Which strain along [100] under uniaxial stress gives Mo4Te3Se3S2 (Pm) a volume per atom of 20.84 Å³? The tolerance is 0.01 Å³. Runs with PBE+D3(BJ) in VASP settle this. Runs are available only at the following settings: -0.75, 0, +0.75 and +1.5 %.

The first run, at 0 %, gives 20.90 Å³. The value so far is too high. It is known that stretching a crystal usually gives it more volume. The next setting is chosen on the side this points to. That setting is −0.75 %. It gives 20.84 Å³. The result matches the target of 20.84 Å³ within the tolerance. The search stops after two runs.